# The share of Mg replaced by Ti required for a set transverse speed of sound in MgB2 (P6/mmm)

Problem: find the share of Mg replaced by Ti for which the transverse speed of sound of MgB2 (P6/mmm) equals 7.38 km/s within a tolerance of 0.06 km/s. Calculations use PBEsol in Quantum ESPRESSO 7.5. Consider only 0, 25, 50, 75 and 100 %, since runs at any other setting are not possible here.

The first run, at 50 %, gives 7.28 km/s. Too low. To learn which way to move, a second run follows at 25 %, giving 6.92 km/s. The last step went the wrong way. The next run is therefore at 75 %, on the other side, and gives 7.57 km/s. Result. Between 50 % and 75 % there is no further setting, and the target 7.38 km/s lies between their results. Neither is within the tolerance. The best available choice is 50 %, which gives 7.28 km/s. Interpolating linearly, the target corresponds to about 59 %.